The target for GaInCdSe4 (I-4) is a band gap of 1.712 eV, within 0.010 eV. The setting to find is the biaxial strain in the (110) plane, and HSE06@PBE calculations in GPAW 26.7.0 are used for it. Relaxation of the structures was done separately, with r2SCAN. Only a fixed set of settings can be run here: -4.5, -3, -1.5 and 0 %.

The first run, at 0 %, gives 1.942 eV.

We started at the end of the range, and the result came out too high. That leaves settings on one side only. Next is -1.5 %, which gives 1.899 eV.

That step went the right way but not far enough, so the next run is further on, at -4.5 %. It gives 1.716 eV.

Close enough to the target of 1.712 eV. The search ends after three runs.